Finding the biaxial strain in the (010) plane that gives MgZnSeS (Pmm2) a chosen band gap

In this part I wanted to find out at which biaxial strain in the (010) plane the band gap of MgZnSeS (Pmm2) reaches 1.954 eV, within 0.004 eV. To answer this I ran calculations with PBEsol in GPAW 26.7.0. My calculations are limited to the settings 0, +0.8, +1.6 and +2.4 %.

My first run, at +2.4 %, gave 1.750 eV. The starting setting was already at the limit of the range, and the value was too low, so only one direction was left to search. The run with +1.6 % gave 1.858 eV. A straight line through the last two runs reaches the target at about +0.89 %. The nearest setting I could use was +0.8 %, and it gave 1.953 eV. The result is within the tolerance, which ended the search after three runs.

All of the runs from this section are summarised below in the order they were made.

| strain (%) | band gap (eV) |
|---|---|
| 2.4 | 1.750 |
| 1.6 | 1.858 |
| 0.8 | 1.953 |